For MnSe2O6 (P2_1/c), the task is to tune the strain along [001] under uniaxial stress until the volume per atom is 14.768 Å³ to within 0.008 Å³. The calculations were done with PET-OMat-S in UPET. For reference, the setup only allows runs at -1.5, 0, +1.5 and +3 %.

I started at 0 % and got 14.712 Å³. The current value is too low, and stretching a crystal usually gives it more volume. That makes +3 % the sensible next step. It gave 14.818 Å³. Going by a straight line through the previous two points, the target should be near +1.6 %. At +1.5 %, the nearest setting on offer, the result is 14.769 Å³. That's within the tolerance, so the search is done.